### Finding the biaxial strain in the (010) plane that gives Pt2SiGe (Pmn2_1) a chosen density

For Pt2SiGe (Pmn2_1), we look for the biaxial strain in the (010) plane that gives a density of 12.522 g/cm³ (within 0.010 g/cm³). Calculations with PBE in GPAW will tell us. Keep in mind that we cannot pick any setting we like. Runs exist for -1, -0.5, 0, +0.5 and +1 % and nothing else.

We begin with a run at 0 %. It returns 12.633 g/cm³. So far the value is too high. Since stretching a crystal usually lowers its density, the search moves to +0.5 %. That run gives 12.582 g/cm³. Draw a straight line through the last two runs. It reaches the target at about +1.09 %. The nearest available setting is +1 %. It gives 12.527 g/cm³. This is close enough to the target of 12.522 g/cm³. We stop here.